## Finding the biaxial strain in the (0001) plane at which TaNbC (P3m1) reaches a set strain normal to the plane

Target for TaNbC (P3m1): a strain normal to the plane of 0.83 %, within 0.09 %. I vary the biaxial strain in the (0001) plane and calculate each setting with PBEsol in GPAW. The settings available to me are -1.5, -0.75, +0.75 and +1.5 %, and no others.

Run 1, at +0.75 %, gives -0.42 %.

The value so far is too low. Since a crystal that is stretched in a plane usually gets thinner across it, I moved to -0.75 %, which gives 0.44 %.

Taking the last two points as a straight line puts the target at roughly -1.43 %, so I go to -1.5 %, the nearest setting. It gives 0.88 %.

Close enough to 0.83 %. I stop the search after three runs.